This search covers 10 crystals with the Heusler structure that contain silver. It looks for a maximum atomic spin moment of 0.84 μB, within 0.20 μB. Each run is a PBEsol calculation in VASP for a single candidate. The mean nearest-neighbour distance of each candidate is known from earlier calculations. The values are listed below.

| candidate | mean nearest-neighbour distance (Å) |
|---|---|
| PrCdAg2 | 3.038 |
| MnAg2Sn | 2.842 |
| NiAg2Ru | 2.664 |
| Eu2AgGe | 3.170 |
| Ni2CuAg | 2.513 |
| TbGaAg2 | 2.918 |
| AlCo2Ag | 2.531 |
| MnAg2Si | 2.716 |
| AgPd2Ru | 2.697 |
| TmInAg2 | 2.983 |

Guide for the search: earlier results for crystals with the Heusler structure that contain silver. In these, the maximum atomic spin moment is mostly larger where the mean nearest-neighbour distance is larger. The first candidate is MnAg2Si. Its maximum atomic spin moment comes out as 3.79 μB. The last result is too high. A crystal with a smaller mean nearest-neighbour distance is next. This is Ni2CuAg, with a mean nearest-neighbour distance of 2.513 Å. It gives 0.19 μB. The target should lie near a mean nearest-neighbour distance of 2.550 Å, by a straight line through the last two results. AlCo2Ag has 2.531 Å, the nearest value left. The calculation gives 0.71 μB. Its value meets the target of 0.84 μB within the tolerance. The search stops with this crystal.